## A crystal with a set formation energy, chosen from crystals that contain zirconium

Among 13 crystals that contain zirconium, the aim is to find a crystal with a formation energy of -1.419 eV/atom, within 0.090 eV/atom. The calculations use PBE in CP2K and treat one candidate at a time.

The candidates are listed below together with their known mean atomic masses.

```
candidate,structure,mean atomic mass (u)
ZrHfSi4,P2/c,63.7
Zr2Nb3CN4,Immm,52.9
CsZrCl3,P6_3/mmc,66.1
ZrHfGeSnO8,I-4,49.1
ZrSnPb2O6,I4mm,72.0
ZrSiO4,P2_1/m,30.6
KLaZr2O6,Amm2,45.6
Zr4CdGeC2,P-6m2,71.7
ZrHf3S8,Pmm2,73.6
Zr3Hf3WN7,I4mm,77.9
ZrNb3O8,Cmmm,41.5
ZrTaCu2,Pmma,99.8
Zr3VCN3,Amm2,47.3
```

In earlier results for crystals that contain zirconium, a higher formation energy is mostly found together with a higher mean atomic mass. This helps in picking the next candidate.

ZrNb3O8 is calculated first. Its formation energy is -2.675 eV/atom. The result lies below the target. The next candidate therefore has a higher mean atomic mass: CsZrCl3, at 66.1 u, which gives -1.761 eV/atom. According to a straight line through the last two results, a mean atomic mass of about 75.3 u should meet the target. The closest of the remaining crystals is ZrHf3S8, with 73.6 u, which gives -1.381 eV/atom. This is the crystal sought, since its result meets the target of -1.419 eV/atom.